We have 13 films with (11-20) faces and want one with a surface energy of 2.350 J/m², give or take 0.090 J/m². Each candidate gets its own PBE calculation in the unnamed code. The following table collects the mean nearest-neighbour distance of each candidate, as known from earlier calculations.

<table>
<tr><th>candidate</th><th>crystal structure</th><th>film</th><th>mean nearest-neighbour distance (Å)</th></tr>
<tr><td>ZrHfNbN3(11-20)</td><td>P3m1</td><td>4.8 Å</td><td>2.1606</td></tr>
<tr><td>NaBiS2(11-20)</td><td>R-3m</td><td>8.1 Å</td><td>2.6372</td></tr>
<tr><td>Al2PN(11-20)</td><td>P3m1</td><td>8.7 Å</td><td>1.9873</td></tr>
<tr><td>InTlP2(11-20)</td><td>R3m</td><td>6.4 Å</td><td>2.5753</td></tr>
<tr><td>CdPbSeS(11-20)</td><td>R3m</td><td>10.6 Å</td><td>2.5946</td></tr>
<tr><td>ZrTaN2(11-20)</td><td>P-6m2</td><td>9.2 Å</td><td>2.1443</td></tr>
<tr><td>TaN(11-20)</td><td>WC type</td><td>7.4 Å</td><td>2.1503</td></tr>
<tr><td>TaPbS2(11-20)</td><td>P6_3/mmc</td><td>5.1 Å</td><td>2.5356</td></tr>
<tr><td>Al2Ga2Sb3As(11-20)</td><td>R3m</td><td>8.7 Å</td><td>2.6003</td></tr>
<tr><td>HfTiSbP(11-20)</td><td>P6_3mc</td><td>3.7 Å</td><td>2.5225</td></tr>
<tr><td>ZrNbN2(11-20)</td><td>P-6m2</td><td>4.6 Å</td><td>2.0469</td></tr>
<tr><td>Ba3SbN(11-20)</td><td>P6_3/mmc</td><td>7.6 Å</td><td>2.8188</td></tr>
<tr><td>AlGaO3(11-20)</td><td>R-3</td><td>4.9 Å</td><td>1.8452</td></tr>
</table>

Earlier results for films with (11-20) faces show that those with a larger mean nearest-neighbour distance mostly have a lower surface energy. This trend guides the choice of candidates.

1. First up is HfTiSbP(11-20), yielding 1.060 J/m².
2. Too low. We turn to ZrTaN2(11-20), whose mean nearest-neighbour distance is smaller at 2.1443 Å, and obtain 2.293 J/m².

This is the crystal the search is after, found after two runs.